## Screening crystals of space group P3m1 that contain nitrogen by their bulk modulus

We have 9 crystals of space group P3m1 that contain nitrogen. We want one with a bulk modulus of 241 GPa, give or take 6 GPa. Each candidate is calculated separately with PET-OMat-S in UPET.

Before we start, let us look at what is known. Earlier calculations provide the formation energy of each candidate. The table lists them.

```
candidate	formation energy (eV/atom)
Al4GaB7N12	-0.91
HfNbCrN3	-1.07
GaAlN2	-0.99
Zr3CrMo4N8	-0.76
EuGeN2	-0.33
Zr3HfNb2N6	-1.52
CoSnN2	0.37
GaB3P2N2	-0.29
NiSnN2	0.40
```

The formation energy is a good guide here. For crystals of space group P3m1 that contain nitrogen, earlier results show that a higher formation energy mostly means a lower bulk modulus. We choose candidates with this in mind. First we calculate GaAlN2. The result is 180 GPa. The target is higher than this. We move to a crystal with a lower formation energy. That is Zr3HfNb2N6, at -1.52 eV/atom. The result is 252 GPa. The result is above what we want. We turn to HfNbCrN3, which has a higher formation energy of -1.07 eV/atom. Its calculation gives 229 GPa. This search ends without finding the wanted crystal. The results so far narrow the formation energy down to a range. The search rule narrows it in the same way. That range runs from -1.52 eV/atom to -1.07 eV/atom. No untried candidate has a formation energy inside it. The closest we came was Zr3HfNb2N6, at 252 GPa.